**A target effective hole mass among crystals of three elements**

Target: an effective hole mass of 1.7 mₑ, within 0.1 mₑ, among 11 crystals of three elements. Candidates are computed one by one using PBEsol in VASP 6.6.1. The table lists the minimum direct gap of each candidate, taken from earlier calculations.

| candidate | minimum direct gap (eV) |
|---|---|
| Ga2BP3 (Imm2) | 1.035 |
| Al2GaAs3 (Cc) | 1.393 |
| LaScO3 (P-3m1) | 2.913 |
| Mg3Al2O6 (R3m) | 3.639 |
| Zn4SeS3 (P3m1) | 1.556 |
| ZnSiO3 (R-3c) | 2.655 |
| AgGaS2 (P3m1) | 1.075 |
| B5As4P (R3m) | 2.506 |
| Sc3TaO7 (C222_1) | 3.507 |
| Cs2SnAs2 (Ibam) | 1.181 |
| Be4CdSe5 (I-4m2) | 2.224 |

Among crystals of three elements, a larger minimum direct gap has mostly gone with a larger effective hole mass in earlier results. The choice follows this.

The search begins with Cs2SnAs2, at 0.9 mₑ.

Below the target, hence Zn4SeS3 next, whose minimum direct gap of 1.556 eV is larger. Result: 0.4 mₑ.

Contrary to the rule of thumb, Zn4SeS3 moved the result away from the target. The minimum direct gap alone does not decide, and the search continues. Since the value is too low, we pick ZnSiO3 with its larger minimum direct gap (2.655 eV) and obtain 1.7 mₑ.

This lies close enough to the target of 1.7 mₑ, which makes this crystal the answer.